A target maximum zone-centre phonon frequency without LO shift among crystals of four elements

Which of 13 crystals of four elements has a maximum zone-centre phonon frequency without LO shift of 741.92 cm⁻¹, within 20.00 cm⁻¹? The maximum zone-centre phonon frequency without LO shift is calculated for one candidate at a time with optB88-vdW in CP2K 2026.2.

The volume per atom of every candidate is known from earlier calculations and listed below.

| candidate | structure | volume per atom (Å³) |
|---|---|---|
| CsRbICl | P4mm | 47.5 |
| HfZnCu2S4 | I-42m | 20.3 |
| TiSn3Te4S4 | C2/m | 28.9 |
| IrRuSiGe | P4mm | 14.1 |
| YSc2InN4 | Pmmm | 12.8 |
| Al3BAs2P2 | P3m1 | 19.9 |
| CsKHCl | P4mm | 33.0 |
| SnBiSbTe4 | R3m | 35.4 |
| BiSbTe2Se | R3m | 33.7 |
| PtSiSnC | R3m | 15.9 |
| K2GaInS4 | I-4 | 27.1 |
| ZnCdAsCl | P3m1 | 27.3 |
| Al3AsSeS2 | Cm | 21.7 |

In earlier results on crystals of four elements, the maximum zone-centre phonon frequency without LO shift was mostly lower for those with a larger volume per atom. This trend guides the choice.

We begin with CsRbICl. Its maximum zone-centre phonon frequency without LO shift comes out as 98.22 cm⁻¹. The last result is below the target, so Al3BAs2P2 follows, whose volume per atom of 19.9 Å³ is smaller. It yields 656.81 cm⁻¹. A straight line through the last two results puts the target at a volume per atom of about 15.7 Å³. Of the remaining candidates, PtSiSnC comes nearest (15.9 Å³) and gives 753.74 cm⁻¹. This crystal is the one that was looked for, so the search ends after three runs.